Our target is a mean nearest-neighbour distance of 2.3729 Å for ZnO (rock salt), with a tolerance of 0.0100 Å. The setting we vary is the share of Zn replaced by Cd, and each run uses vdW-DF3-opt2 in Quantum ESPRESSO. Only the settings 0, 25, 50, 75 and 100 % can be used for runs.

The first run, at 25 %, gives 2.2178 Å. The value is too low. With only one run we cannot tell the direction, so we try 50 % next and get 2.2714 Å. Drawing a straight line through the last two results, we expect the target near 97 %. We run the closest available setting, 100 %, and get 2.3683 Å. The result is within the tolerance, which ends the search.